# Search over strain along [1-100] under uniaxial stress for a target band gap of Si3N4 (P6_3/m)

Calculations with r2SCAN in the unnamed code are used to find the strain along [1-100] under uniaxial stress at which the band gap of Si3N4 (P6_3/m) comes to 4.94 eV, within 0.01 eV. The runs are limited to -3, -2, -1 and 0 %, and no other settings can be calculated.

A first run was made at 0 %, giving 4.99 eV.

Since the first run, at an extreme setting, gave a value that was too high, the settings on one side only are left. The next run is made with -1 %, giving 4.94 eV. This agrees with the target of 4.94 eV within the tolerance. The search is therefore completed, after two runs.